The task is to find the pressure that brings the change in volume per atom of Cr2GaCo (Heusler) to -1.91 %, within 0.10 %. Each run is a calculation with PBE in VASP. Only the settings 1.5, 3, 4.5 and 6 GPa can be computed. Values between them are not available.

The first run, at 1.5 GPa, gives -0.96 %.

The value from the first run is too high. That run used the outermost setting, so nothing lies further in that direction. We therefore turn to 4.5 GPa, and obtain -2.76 %.

A straight line through the two latest results suggests about 3.1 GPa. Since 3 GPa is the nearest setting, we run there. It gives -1.89 %.

This lies within the tolerance of the target, so the search ends.